# Screening films with (110) faces that contain tellurium for a required surface energy

This search covers 9 films with (110) faces that contain tellurium. The goal is a surface energy of 0.76 J/m² within 0.02 J/m², and candidates are calculated one after another using PET-OMAD-S in UPET 0.3.1.

The mean nearest-neighbour distances of the candidates, known from earlier calculations, are as follows:

| candidate | crystal structure | film | mean nearest-neighbour distance (Å) |
|---|---|---|---|
| Li2GaPTe(110) | P4/mmm | 5.1 Å | 2.53 |
| ReTeS(110) | F-43m | 8.8 Å | 2.43 |
| ZnTe(110) | zinc blende | 8.6 Å | 2.59 |
| CdTe(110) | zinc blende | 20.6 Å | 2.79 |
| ZnCdTe2(110) | I-42d | 8.9 Å | 2.64 |
| MgTe(110) | rock salt | 8.4 Å | 2.78 |
| CoTe2(110) | Pa-3 | 6.7 Å | 2.48 |
| GaCuTe2(110) | I-42d | 8.5 Å | 2.54 |
| HfGeTe4(110) | Cmc2_1 | 3.8 Å | 2.69 |

Among films with (110) faces that contain tellurium, a larger mean nearest-neighbour distance has mostly gone with a lower surface energy in earlier results, and this guides which candidate to try next. The calculation for ZnCdTe2(110), our first candidate, returns 0.28 J/m². Since the value is too low, the next choice is CoTe2(110), whose mean nearest-neighbour distance of 2.48 Å is smaller. It yields 0.77 J/m². This crystal meets the target of 0.76 J/m² within the tolerance, so it is the one we were looking for, found after two runs.